We seek the strain along [001] under uniaxial stress at which FeCuRe2 (Pmm2) has a maximum atomic spin moment of 1.651 μB. A deviation of 0.007 μB is accepted. The maximum atomic spin moment is calculated with PBE, using VASP 6.6.1. Runs are possible at -3.6, -2.4, -1.2 and 0 %, and at no other setting.

The first run, at -1.2 %, gives 1.638 μB.

The value is below the target. The direction to move is not yet known, so we try 0 %. The result is 1.673 μB.

No available setting meets the target. The results for -1.2 % and 0 % enclose 1.651 μB, yet both fall outside the tolerance. Of these, -1.2 % comes nearest, with 1.638 μB. Linear interpolation places the target at about -0.8 %.